The task is to find, among 12 crystals of space group P-6m2 that contain scandium, one with a Young's modulus of 49.04 GPa within 8.00 GPa. Candidates are calculated one after another using MACE-MPA-0 in MACE. From previous calculations we already know the volume per atom of each candidate. These values are collected in the following table.

| candidate | volume per atom (Å³) |
|---|---|
| LiScO2 | 11.773 |
| LaYSc2O6 | 14.540 |
| CaMg4Sc | 25.861 |
| ScGaIn2O6 | 12.630 |
| ScCo6AsP3 | 11.858 |
| ScTaCO | 11.296 |
| Sc2GaInSe6 | 26.173 |
| Sc2AlGaO6 | 10.991 |
| ScGaCu2O4 | 12.390 |
| ScTlCu2O4 | 14.444 |
| Sc2ZnGeO6 | 11.714 |
| Lu2ScGaS6 | 22.809 |

Previous work on crystals of space group P-6m2 that contain scandium shows that a larger volume per atom mostly comes with a lower Young's modulus, which gives us a sensible order in which to try the candidates.

1. We start with LaYSc2O6. Its Young's modulus is calculated to be 161.34 GPa.
2. The value lies above the target, and the next choice is therefore Lu2ScGaS6, with a larger volume per atom of 22.809 Å³. Its result is 61.85 GPa.
3. Since the value is too high, we try CaMg4Sc, whose volume per atom is larger at 25.861 Å³. The result is 50.06 GPa.

This is the crystal we were looking for, so the search stops here.